Using the unnamed code at the PBEsol level, we search for the share of Ni replaced by Pt that brings the volume per atom of Hf2CoNi3Si4 (Cm) to 13.8 Å³ within 0.1 Å³. We considered exclusively the values 0, 33.3, 66.7 and 100 %.

Initially, at 0 %, the value is 13.2 Å³. Here the first setting, taken from one end of the range, gave too low a result. Consequently, the search moves to 66.7 %, which gives 14.4 Å³. Linear estimation from the last two points suggests about 33 %, so 33.3 % is run next, yielding 13.8 Å³. Agreement with the target of 13.8 Å³ is within the tolerance, which concludes the search after three runs.